I am looking for the strain along [1-100] under uniaxial stress at which the volume per atom of BN (P6_3/mmc) comes to 8.431 Å³ (within 0.010 Å³), using LDA in SIESTA. I have set up calculations at 0, +1.2, +2.4 and +3.6 % only. Settings between these values are not possible.

My first calculation was at +1.2 %. The result is 8.510 Å³.

The value so far was too high. Since stretching a crystal usually gives it more volume, I moved to 0 %, on the side this points to, and obtained 8.437 Å³.

This is within the tolerance, so I stopped the search after two runs.